We search 12 crystals of space group F222 for one with a lattice parameter b of 8.1558 Å, within 0.0200 Å, and calculate the lattice parameter b with PET-OMAD-S in UPET 0.3.1 for one candidate at a time.

The following table gives the known mean atomic mass for each candidate.

| candidate | mean atomic mass (u) |
|---|---|
| TiNbSi4 | 42 |
| TiNbSi2Ge2 | 57 |
| TiVSi4 | 35 |
| ScTaGe4 | 86 |
| TiSiGe | 50 |
| TiNbGe4 | 72 |
| TiVSi2Ge2 | 50 |
| TiTaGe4 | 87 |
| GeSn5 | 111 |
| ZrTiSi2Ge2 | 57 |
| TiVGe4 | 65 |
| ScTaCd2As2 | 100 |

The choice follows a trend from earlier results for crystals of space group F222: where the mean atomic mass is higher, the lattice parameter b is mostly larger. The search begins with ZrTiSi2Ge2. Its lattice parameter b is 8.5610 Å. We are above the target and move to a lower mean atomic mass: TiVSi4, at 35 u, yields 8.0492 Å. The linear estimate through the last two points is a mean atomic mass of 40 u. The nearest candidate still open is TiNbSi4, with 42 u. The result is 8.2591 Å. After three runs, the search stops here. The results point to a mean atomic mass between 35 u and 42 u for the wanted crystal, yet no untried candidate lies in that interval. The nearest value comes from TiNbSi4, with 8.2591 Å.